The question is this. At what biaxial strain in the (001) plane does the volume per atom of ZnSe (zinc blende) reach 22.629 Å³, within 0.030 Å³? We answer it with PBEsol calculations in VASP. Calculations can be run at 0, +1.2, +2.4 and +3.6 %, and at no other setting.

The first run is at +3.6 %. It gives 22.974 Å³. The current value is too high. It is known that stretching a crystal usually gives it more volume. This points towards +1.2 %, which gives 22.612 Å³. The result falls within the tolerance. No further runs are needed. Between the runs, interpolation gives about +1.31 % for exactly 22.629 Å³.